### Tuning the density of W4Te5Se3 (P3m1) through the biaxial strain in the (0001) plane

To find the biaxial strain in the (0001) plane at which W4Te5Se3 (P3m1) has a density of 9.37 g/cm³, within 0.02 g/cm³, a series of rev-vdW-DF2 calculations was run in VASP. Runs can be performed at -0.8, 0, +0.8 and +1.6 %, and at no settings in between.

At 0 %, the first calculation gives a value of 9.48 g/cm³. At this point the result is too high. It is known that stretching a crystal usually lowers its density. This points the search toward +1.6 %, where the value is 9.25 g/cm³. According to a straight line through the previous two runs, the target lies at about +0.77 %. At +0.8 %, the setting closest to this, the calculation gives 9.36 g/cm³. This meets the target of 9.37 g/cm³ within the tolerance, so the search stops after three runs.